**Screening films that contain magnesium for a target work function**

Which of 12 films that contain magnesium has a work function of 2.4 eV, to within 0.1 eV? Each candidate is calculated in turn with PBE in VASP 6.6.1. Earlier calculations give the following mean nearest-neighbour distance for the candidates:

| candidate | crystal structure | film | mean nearest-neighbour distance (Å) |
|---|---|---|---|
| Li2Mg5W7(100) | – | 12 Å, Li at the surface | 2.67 |
| Li3Mg2(100) | C2/m | 21.6 Å | 2.92 |
| RbBaSr2Mg4(010) | – | 8 Å, Rb at the surface | 3.32 |
| MgB2(11-20) | P6/mmm | 7.7 Å | 1.93 |
| SrCaMg2(11-20) | – | 7 Å, Sr at the surface | 3.33 |
| LaMgHg2(110) | Heusler | 7.9 Å | 3.15 |
| MgAl2(0001) | CdI2 type | 14.3 Å | 2.94 |
| Mg4CdPb(110) | – | 10 Å, Cd at the surface | 2.94 |
| CaMg(100) | Cmmm | 3.9 Å | 3.34 |
| Mg2Ag5(001) | C2/m | 13.2 Å | 2.87 |
| MgAg2(110) | C2/m | 8.9 Å | 2.83 |
| MgNiO2(11-20) | R-3m | 7.5 Å | 2.03 |

In earlier results for films that contain magnesium, those with a larger mean nearest-neighbour distance have mostly had a smaller work function. This trend, which holds for films that contain magnesium, is used to guide the choice.

The first candidate is LaMgHg2(110), with a work function of 3.5 eV. The value is above the target. The next candidate has a larger mean nearest-neighbour distance: SrCaMg2(11-20), at 3.33 Å, which gives 2.3 eV. The search is complete after two runs, as this is the crystal sought.